At which pressure does the lattice parameter a of MnPt3 (Cu3Au type) reach 3.7872 Å, within 0.0030 Å? Calculations with LDA in GPAW are used to find out. Runs can be done only at 0, 3, 6 and 12 GPa, and at no other settings.

At 0 GPa, the first result is 3.8383 Å. The current value is too high. It is known that pressure usually shortens the lattice parameters, so 6 GPa is the sensible next setting. It gives 3.8110 Å.

The last two runs, joined by a straight line, suggest about 11.2 GPa. At 12 GPa, the nearest setting on offer, the result is 3.7866 Å. This is close enough to 3.7872 Å, and the search ends.